# Screening crystals of space group Fm-3m for a chosen value of effective hole mass

I want to find which of 12 crystals of space group Fm-3m has an effective hole mass of 1.2 mₑ, within 0.1 mₑ. I calculate the effective hole mass one candidate at a time with PBEsol in GPAW.

Earlier calculations give the following band gap for the candidates:

```
candidate	band gap (eV)
YScAl2O6	1.746
BaSrHf2O6	3.579
Rb2AgBiCl6	1.530
CaMnF6	2.401
Cs2AgBiF6	2.506
TaPb2BiO6	0.393
Li8I7Cl	3.635
Cs2AgBiCl6	1.550
Rb2LuAgI6	1.991
Cs2YAgCl6	3.690
CsGaCl3	1.225
LaScAl2O6	1.780
```

Earlier results for crystals of space group Fm-3m show that those with a larger band gap mostly have a larger effective hole mass. I use this to guide the choice.

For Rb2AgBiCl6, the first candidate, I get 0.4 mₑ. Too low, so I move to a larger band gap and pick Rb2LuAgI6 (1.991 eV). The result is 0.5 mₑ. To bring the value up I go to a larger band gap: Cs2AgBiF6 at 2.506 eV gives 0.8 mₑ. Drawing a straight line through the two most recent results, the target corresponds to a band gap of roughly 3.193 eV. Of the candidates left, BaSrHf2O6 (3.579 eV) is nearest, and its result is 1.2 mₑ. This crystal meets the target within the tolerance, and I stopped after four runs.